# Finding the share of Sc replaced by Y at which ScAlInN3 (P3m1) reaches a target density

Which share of Sc replaced by Y gives ScAlInN3 (P3m1) a density of 5.942 g/cm³? We accept results within 0.030 g/cm³. The calculations use the unnamed code with PBEsol. Only a fixed set of settings can be used. These are 0, 25, 50, 75 and 100 %.

We start at 100 %. The result is 6.430 g/cm³. The first setting lies at the end of the range. Its value is too high. So the search continues on the one side that is left, with 50 %. This gives 6.177 g/cm³. A straight line through the last two runs reaches the target at about 4 %. The nearest available setting is 0 %. It gives 5.926 g/cm³. This is close enough to 5.942 g/cm³. The search ends after three runs.